Which of these 17 crystals that contain hafnium reaches a maximum zone-centre phonon frequency without LO shift of 270.7 cm⁻¹, to within 20.0 cm⁻¹? To find out, we run MACE-MPA-0 calculations in MACE, one crystal after another. The following table gives the mean atomic mass of each candidate, known before the search starts.

| candidate | structure | mean atomic mass (u) |
|---|---|---|
| ZrHfMoN3 | I4mm | 67.95 |
| HfNiGe2 | Pmn2_1 | 95.61 |
| HfNb3O8 | Immm | 48.77 |
| KLaScHfO6 | F-43m | 49.74 |
| HfTiSn2O6 | I4mm | 55.98 |
| Zr2HfS6 | Immm | 61.48 |
| HfTiWC2 | R3m | 86.84 |
| HfGeO4 | P321 | 52.52 |
| CaMgHf2P4 | P4/mmm | 68.16 |
| HfMoGe | I4mm | 115.69 |
| ZrHf2NbO8 | C222 | 55.76 |
| Mg2HfTiO6 | Pmm2 | 37.10 |
| Hf2RuC | P6_3/mmc | 117.52 |
| Hf3NbN4 | P4/mmm | 85.55 |
| Lu4HfSe4O4 | C2/m | 96.79 |
| NaHfCu3Se4 | P-43m | 78.67 |
| Hf2Co3Pt3B2 | P4mm | 114.06 |

In earlier results for crystals that contain hafnium, the maximum zone-centre phonon frequency without LO shift was mostly lower where the mean atomic mass was higher. We use that to pick the next candidate. To begin, we calculate CaMgHf2P4 and obtain 386.4 cm⁻¹. We need to come down, so we try NaHfCu3Se4, whose mean atomic mass of 78.67 u is higher. The calculation gives 274.6 cm⁻¹. This crystal meets the target within the tolerance. The search took two runs in total.